The mean nearest-neighbour distance of MgZn2O3 (R3) was calculated with LAMMPS at the rigid-ion Morse level for several values of the biaxial strain in the (0001) plane, until a value of 1.9681 Å was reached within 0.0004 Å. Runs can be performed only at the settings 0, +0.8, +1.6 and +2.4 %, and no intermediate values are accessible.

A first run at 0 % gave 1.9643 Å. The value obtained so far was too low. Since stretching a crystal usually moves its atoms apart, the search moved to +0.8 %, which gave 1.9684 Å.

This result agrees with the target within the tolerance, so that no further runs were required. Exactly 1.9681 Å would be reached at approximately +0.741 %, as estimated by interpolation between the runs.